The mean nearest-neighbour distance of LiAlO2 (R-3m) should come to 1.958 Å (tolerance 0.002 Å). The biaxial strain in the (0001) plane is varied, and each setting is calculated with rigid-ion Morse in LAMMPS. Runs can be done only at -0.75, 0, +0.75 and +1.5 %.

Beginning with 0 %, the value comes out at 1.948 Å. Stretching a crystal usually moves its atoms apart. With the value too low, that points to +1.5 % as the next setting. Result: 1.963 Å. On a linear estimate the target lies at about +1.00 %. The closest setting that can be run is +0.75 %: 1.955 Å. Neighbouring settings +0.75 % and +1.5 % bracket 1.958 Å, and neither result is within the tolerance. So no setting is found. +0.75 % comes closest with 1.955 Å. Interpolating linearly gives about +1.03 % for the target.